To find which of 10 crystals of two elements reaches an elastic constant C12 of 36 GPa within 2 GPa, the elastic constant C12 is calculated for one candidate after another with TPSS in VASP 6.6.1.

Previously calculated volume per atom for each candidate:

| candidate | volume per atom (Å³) |
|---|---|
| AlSb (wurtzite) | 29.90 |
| WO3 (ReO3 type) | 14.05 |
| WS3 (ReO3 type) | 25.60 |
| SnTe (rock salt) | 32.60 |
| InP (zinc blende) | 26.34 |
| CdSe (zinc blende) | 29.81 |
| BaCl2 (fluorite) | 33.12 |
| BaI2 (fluorite) | 48.16 |
| AlP (zinc blende) | 20.69 |
| NaBr (rock salt) | 27.15 |

For crystals of two elements, previous results link a larger volume per atom to a lower elastic constant C12 in most cases, which informs the next choice.

Starting with CdSe gives an elastic constant C12 of 52 GPa.

To bring the value down, BaCl2 is taken next, with a larger volume per atom of 33.12 Å³. It gives 18 GPa.

A linear estimate from the last two results gives a volume per atom of about 31.37 Å³. The closest remaining candidate is SnTe (32.60 Å³), which yields 2 GPa.

Against expectation, SnTe moved the result away from the target. The volume per atom is a rough guide only. Since the value is below the target, a candidate with a smaller volume per atom follows: AlSb, at 29.90 Å³. Result: 35 GPa.

This crystal meets the criterion, so no further candidates are checked.